Target: an elastic constant C12 of 40 GPa, with a tolerance of 1 GPa. Candidates: 10 crystals of space group R3m that contain selenium. Each is calculated in turn with SevenNet-l3i5 in SevenNet 0.13.0. From earlier calculations, the formation energy of each candidate is already known:

```
candidate    formation energy (eV/atom)
MgPbTeSe                         -0.717
Mo4SeS7                          -0.636
InTlSeS                          -0.521
YSbTeSe                          -0.746
MgZn4Se5                         -0.817
Zn4PbTe2Se3                      -0.537
Zn5Hg2SeS6                       -0.579
Zn5Te2Se2S                       -0.599
Zn3Cd2Se2S3                      -0.695
Ge4SeS7                          -0.171
```

Among crystals of space group R3m that contain selenium, a higher formation energy has mostly gone with a lower elastic constant C12 in earlier results, and this guides which candidate we try. Candidate one: MgPbTeSe. Result: 32 GPa. Because the result is too low, MgZn4Se5 is calculated next. Its formation energy of -0.817 eV/atom is lower, and it yields 40 GPa. This crystal meets the target, and the search ends after two runs.